At which share of Te replaced by S does CdTe (zinc blende) have a Poisson's ratio of 0.3305? A deviation of up to 0.0010 is accepted. The search uses PBE calculations run in GPAW. Runs are possible only at the following settings: 0, 25, 50, 75 and 100 %.

At 100 %, the first run gives 0.3458. Run 1 used the outermost setting. The value was above the target. Settings past this end do not exist. The search therefore continues inward with 75 %. This run gives 0.3422. The result moved toward the target but did not reach it. So the search continues to 50 %. It gives 0.3372. By a straight line through the last two points, the target lies near 17 %. 25 % is the nearest setting available. It yields 0.3305. This lies within the tolerance. The search ends after four runs.